At what biaxial strain in the (110) plane does BaLi4N2 (I4_1/amd) have a mean nearest-neighbour distance of 2.0906 Å, to within 0.0005 Å? I find out with calculations in SIESTA 5.4.2, using PBE+D3(BJ). Calculations can be done at -0.5, 0, +0.5 and +1 % and at no other settings.

I start at 0 % and obtain 2.0947 Å. So far the result is too high. It is known that stretching a crystal usually moves its atoms apart. This points me to -0.5 %, and that run gives 2.0903 Å. This meets the target of 2.0906 Å within the tolerance, so no further run is needed.